The elastic constant C44 of 9 crystals of space group P-4m2 that contain nickel is to be calculated with MACE-MPA-0 in MACE, one candidate at a time, until one meets 143 GPa within 4 GPa. Values of the formation energy from earlier calculations are available for all candidates and appear in the table that follows.

| candidate | formation energy (eV/atom) |
|---|---|
| TiFeNi3Pt3 | -0.46 |
| NiPd2PtGe2 | -0.46 |
| NiPd2MoGe2 | -0.23 |
| FeCo4Ni3 | -0.01 |
| Fe2Co2Ni7Cu | -0.03 |
| TiFe2Co2Ni7 | -0.17 |
| Ti2MnAl2FeNi2 | -0.48 |
| Cr3Fe3Ni2N2 | -0.14 |
| MnCo3Ni3Pt | -0.03 |

For crystals of space group P-4m2 that contain nickel, earlier results indicate that the elastic constant C44 is mostly higher where the formation energy is higher, and the search made use of this.

For the first candidate, Ti2MnAl2FeNi2, the calculation gives 100 GPa. With the result too low, the search moves to TiFe2Co2Ni7, whose formation energy of -0.17 eV/atom is higher, and obtains 135 GPa. From the last two results, a linear estimate suggests a formation energy of about -0.10 eV/atom. Among the remaining crystals, Cr3Fe3Ni2N2 (-0.14 eV/atom) lies nearest and gives 86 GPa. Against the rule of thumb, the step to Cr3Fe3Ni2N2 moved the result away from the target. The formation energy is therefore not all that matters, and we carry on. To raise the result, we choose a crystal with a higher formation energy, FeCo4Ni3 at -0.01 eV/atom, which gives 142 GPa. The search thus ends with this crystal as the one that was sought.